At which pressure does the density of GaCuSe2 (I-42d) come to 5.69 g/cm³, within 0.01 g/cm³? Calculations with r2SCAN in the unnamed plane-wave code answer this. At present, the runs are limited to 0, 1, 2, 3 and 4 GPa.

Starting at 0 GPa gives a value of 5.54 g/cm³.
So far the result is too low, and pressure raises the density. This points to 1 GPa as the next setting. It gives 5.62 g/cm³.
Drawing a straight line through the last two results puts the target near 1.9 GPa. The closest setting on offer, 2 GPa, gives 5.69 g/cm³.
With the target of 5.69 g/cm³ met within the tolerance, the search ends.